Among 12 crystals that contain nitrogen, one with a band gap of 1.340 eV to within 0.100 eV is sought. Candidates are calculated one after another, using HSE06 in VASP. Structural relaxation preceded the calculations and was carried out with PBEsol.

The candidates and their known mean atomic mass are listed below.

| candidate | structure | mean atomic mass (u) |
|---|---|---|
| YSc2Ga3N6 | P3m1 | 39.34 |
| B3PN2 | Imm2 | 15.24 |
| Co3N | P6_322 | 47.70 |
| Y2Si3N4O3 | P-42_1m | 30.51 |
| YScN2 | P4/mmm | 40.47 |
| Sc2WN2O2 | P-6m2 | 47.68 |
| MgGeN2 | P2_1/c | 31.24 |
| Gd4BiSbN4 | P4/mmm | 101.58 |
| YSc2In3N6 | P3m1 | 50.61 |
| ZrTaCN | P4/mmm | 74.55 |
| Sc5InN6 | P-3m1 | 35.30 |
| YSc2N3 | P4/mmm | 36.81 |

Within crystals that contain nitrogen, earlier results associate a higher mean atomic mass mostly with a smaller band gap, which guides the choice.

The search begins with YSc2N3, which gives 0.891 eV.

The result is too low. The next candidate therefore has a lower mean atomic mass: Y2Si3N4O3, at 30.51 u, which gives 4.123 eV.

A linear estimate from the last two results puts the target near a mean atomic mass of 35.93 u. The nearest remaining candidate is Sc5InN6 (35.30 u), which yields 1.328 eV.

With this result the target of 1.340 eV is met within the tolerance, and the search among the crystals ends here.